## Share of In replaced by Al needed for the target volume per atom of SrLiIn3P4 (P-43m)

The task is to find the share of In replaced by Al giving SrLiIn3P4 (P-43m) a volume per atom of 22.34 Å³, to within 0.20 Å³. Runs are done with PBE+D3 in CP2K. Runs are possible only at 0, 33.3, 66.7 and 100 %.

The first run, at 33.3 %, gives 24.96 Å³.

Too high. One point gives no direction, so the second run is at 66.7 %, giving 23.60 Å³.

A linear estimate from the last two runs puts the target near 98 %. We run at 100 %, the closest available setting, and get 22.43 Å³.

22.43 Å³ at 100 % meets the target of 22.34 Å³. Total: three runs.